# Biaxial strain in the (110) plane needed to reach a target mean nearest-neighbour distance in MgIn4HgS8 (F-43m)

The task is to find the biaxial strain in the (110) plane at which MgIn4HgS8 (F-43m) has a mean nearest-neighbour distance of 2.5833 Å, to within 0.0020 Å. The calculations use PBEsol in the unnamed code. The data set covers the settings 0, +1.5, +3 and +4.5 % and no others.

We begin at 0 %, where the calculation gives 2.5347 Å. Because stretching a crystal usually moves its atoms apart, a result that is too low tells us which side to search on. The next run uses +3 % and gives 2.5661 Å.

The last two results, joined by a straight line, reach the target at about +4.6 %. Taking the nearest available setting, +4.5 %, gives 2.5842 Å. This meets the target within the tolerance, and the search stops after three runs.